Calculations with PET-MAD-S 1.6 in UPET 0.3.1 are used to find the biaxial strain in the (001) plane at which Al2Ru (Fddd) has a density of 6.419 g/cm³, within 0.010 g/cm³. The available settings are limited to -3, -2, -1 and 0 %.

The search is started at −3 %, where 6.518 g/cm³ is obtained. The value obtained so far is too high. Since stretching a crystal usually lowers its density, −1 % was run next, and 6.315 g/cm³ was obtained. A straight-line estimate through the last two points gives about −2.0 %. The nearest available setting is −2 %, and it yields 6.413 g/cm³. This is within the tolerance, and the search ends after three runs.